## A search of crystals that contain silicon for a given refractive index

Task: find which of 12 crystals that contain silicon has a refractive index of 1.915, within 0.030. Refractive index is calculated one candidate at a time with r2SCAN+D3(BJ) in the unnamed code.

The table lists the minimum direct gap of every candidate, taken from earlier calculations.

```
candidate           minimum direct gap (eV)
SnSiO4 (Cmmm)                          3.11
MgCu2SiS4 (I-42m)                      2.21
HfSiSe4 (I4_1/amd)                     1.34
ZnCu2SiS4 (Pmn2_1)                     1.87
SiO2 (rutile)                          6.64
La2MgSiO6 (R-3)                        4.61
Ba2SiGeN4 (I-4)                        3.02
Si7SnC8 (P3m1)                         2.86
ZrSiO4 (I4_1/amd)                      5.51
Si3CO8 (C2/m)                          3.67
SiO2 (I-42d)                           6.67
HfSiO4 (I4_1/amd)                      6.41
```

The choice is guided by earlier results for crystals that contain silicon: where the minimum direct gap is larger, the refractive index is mostly lower.

1. The search starts with Si3CO8: refractive index is 1.984.
2. The result is above target. Next is ZrSiO4, with a larger minimum direct gap of 5.51 eV, giving 1.968.
3. To bring the value down, SiO2 (rutile) (minimum direct gap 6.64 eV, so larger) is tried: 1.803.
4. A straight line through the last two results puts the target at a minimum direct gap of about 5.87 eV. Closest among those left is HfSiO4 (6.41 eV), which gives 1.925.

That meets the target within the tolerance. This crystal is the one sought, and the search ends here.